Finding a target entropy at 298 K among crystals that contain scandium

Which of 12 crystals that contain scandium has an entropy at 298 K of 25.2 J/(K·mol of atoms), within 0.8 J/(K·mol of atoms)? This is answered by calculating the entropy at 298 K of one candidate at a time, with PBEsol in Quantum ESPRESSO 7.5.

Listed below is the volume per atom for each candidate, known from calculations carried out earlier.

```
candidate    structure  volume per atom (Å³)
ScTiN2          P4/mmm                10.112
Sc4AsP3          Pm-3m                18.504
ScAl2N3          I-4m2                11.663
ScAsO4        I4_1/amd                11.640
Sc3AlO           Pm-3m                16.303
ScAl2      cubic Laves                17.704
LaSc3As4         Pm-3m                22.319
Sc2NiPd        Heusler                16.374
YScGaN3           P3m1                11.579
ScInSi2O7           C2                11.731
Sc3AlC           Pm-3m                17.811
ScSe         rock salt                19.602
```

The choice of candidates is guided by earlier results for crystals that contain scandium. In these, a larger volume per atom has mostly come with a higher entropy at 298 K.

The search starts with LaSc3As4, whose entropy at 298 K turns out to be 33.3 J/(K·mol of atoms). To bring the result down, the search picks a crystal with a smaller volume per atom: Sc4AsP3 (18.504 Å³). It gives 24.5 J/(K·mol of atoms). This crystal fits the search, and no further candidates are needed.